# Adjusting the pressure to obtain a given band gap in CaCd2P2 (P-3m1)

This section describes how I searched for the pressure at which the band gap of CaCd2P2 (P-3m1) equals 1.740 eV within 0.010 eV, with calculations at the HSE06 level in Quantum ESPRESSO 7.5. The structures used here are those obtained from an earlier relaxation with PBEsol. Only 0, 1.5, 3 and 6 GPa can be used as settings.

A first run at 3 GPa results in 1.819 eV. Because the result is too high and a single point gives no direction, the next run was at 0 GPa. It yields 1.658 eV. A straight line through the last two runs reaches the target at about 1.5 GPa. The nearest available setting is 1.5 GPa, which gives 1.743 eV. This falls within the tolerance, which ends the search after three runs.

I summarize every run from this section in the following table, in the order in which it was made.

| pressure (GPa) | band gap (eV) |
|---|---|
| 3 | 1.819 |
| 0 | 1.658 |
| 1.5 | 1.743 |